## Searching crystals of space group C2 for a given maximum zone-centre phonon frequency without LO shift

The question was which of 12 crystals of space group C2 has a maximum zone-centre phonon frequency without LO shift of 948 cm⁻¹, within 30 cm⁻¹. I calculated the maximum zone-centre phonon frequency without LO shift one candidate at a time with SevenNet-l3i5 in SevenNet 0.13.0.

For each candidate, the mean nearest-neighbour distance is known from previous calculations:

```
candidate    mean nearest-neighbour distance (Å)
LuScSi2O7                                   1.74
Y2TaNbO8                                    1.98
La2TaNbO8                                   2.00
LaScSi2O7                                   1.75
Cu3Au7                                      2.71
Li6TaNbO16                                  1.71
Sc2TaNbO8                                   1.95
In2CdTe2Se2                                 2.71
YScSi2O7                                    1.74
V2MnCuO7                                    1.78
TiWSi2Ge2                                   2.57
In4SeS5                                     2.60
```

Earlier results for crystals of space group C2 show that those with a larger mean nearest-neighbour distance mostly have a lower maximum zone-centre phonon frequency without LO shift, so I used that to guide the choice.

Starting with In2CdTe2Se2, I got a maximum zone-centre phonon frequency without LO shift of 181 cm⁻¹.

Since the result was too low, I moved to a crystal with a smaller mean nearest-neighbour distance, LaScSi2O7 (1.75 Å), and got 941 cm⁻¹.

This one fits, and the search ended after two runs.